### The mean nearest-neighbour distance of crystals of space group P4/mmm that contain carbon: selecting a candidate with a desired value

Among 9 crystals of space group P4/mmm that contain carbon, a crystal is sought with a mean nearest-neighbour distance of 2.237 Å, within a tolerance of 0.004 Å. The mean nearest-neighbour distance of each candidate is calculated in turn with TPSS, using VASP 6.6.1. The following table lists the candidates together with their known mean atomic mass.

```
candidate,mean atomic mass (u)
ZrHfC2,73.4
TaNbC2,74.5
TiTaCN,63.7
HfTaC2,95.9
HfAlC2,57.4
TiTaC2,63.2
NbAlC2,36.0
ZrTaC2,74.0
ZrAlC2,35.6
```

For crystals of space group P4/mmm that contain carbon, earlier results suggest that a higher mean atomic mass usually accompanies a larger mean nearest-neighbour distance, and the candidates are chosen with this in mind.

The search begins with ZrTaC2, whose mean nearest-neighbour distance is calculated to be 2.285 Å.

Since the value exceeds the target, the next candidate should have a lower mean atomic mass. The choice falls on HfAlC2 (57.4 u), which gives 2.237 Å.

The result matches the target of 2.237 Å, so this crystal is the one sought.